Target: a minimum direct gap of 1.54 eV, within 0.07 eV. Candidates: 9 crystals of space group R3 that contain oxygen. Method: WC in SIESTA 5.4.2, one candidate per run. The crystal structures were relaxed beforehand with PBE.

The following table gives the mean atomic mass of each candidate, known before the search.

\begin{tabular}{lr}
\hline
candidate & mean atomic mass (u) \\
\hline
ScAl2InO6 & 30.97 \\
Al2GaInO6 & 33.45 \\
Al3BiO6 & 38.59 \\
MgTi2ZnO6 & 28.14 \\
GaIn3O6 & 51.02 \\
LuIn3O6 & 61.54 \\
Al3InO6 & 29.18 \\
AlIn3O6 & 46.74 \\
AlBi3O6 & 74.99 \\
\hline
\end{tabular}

The search is guided by earlier results for crystals of space group R3 that contain oxygen, in which a higher mean atomic mass mostly came with a smaller minimum direct gap. The search starts with GaIn3O6, which gives 1.11 eV. The value is too low. The candidate AlIn3O6 has a lower mean atomic mass, 46.74 u, and its result is 1.53 eV. This crystal is the one sought, and the search stops after two runs.